Calculations with vdW-DF-cx in SIESTA are used to find the pressure at which TaS2 (R-3m) has a lattice parameter a of 3.2867 Å, to within 0.0030 Å. The choice is limited to 0, 2, 4 and 6 GPa, because runs were possible only at these settings.

A first run at 6 GPa results in 3.2661 Å.

Up to this point the value was too low. It is known that pressure usually shortens the lattice parameters, so the search moved to 4 GPa and obtained 3.2856 Å. With 3.2856 Å at 4 GPa, the target is met after two runs.